The question here is at which strain along [110] under uniaxial stress the minimum direct gap of C (diamond) reaches 5.70 eV, within 0.02 eV. We answer it with r2SCAN calculations in the unnamed plane-wave code. The choice is limited to -1.5, -1, -0.5 and 0 %. Runs at other settings are not possible.

At -0.5 %, the first calculation gives 5.80 eV. Since the result is too high and the direction is not yet known, a second run follows at -1.5 %, giving 5.59 eV. Following a straight line through the last two runs leads to roughly -0.98 %. The closest available setting, -1 %, yields 5.70 eV. That is close enough to the target of 5.70 eV, and the search stops after three runs.